Aim: the biaxial strain in the (110) plane that brings the strain normal to the plane of Co3Cu (I4/mmm) to -1.266 %, within 0.100 %. Method: PBEsol in GPAW. My calculations are restricted to the settings -1.6, -0.8, +0.8 and +1.6 %, so I cannot evaluate any value in between.

I begin with a run at +0.8 % and obtain -0.645 %. So far the value is too high. It is known that a crystal that is stretched in a plane usually gets thinner across it. I therefore choose +1.6 % as the next setting and obtain -1.225 %. With this the target is met, and I close the search after two runs.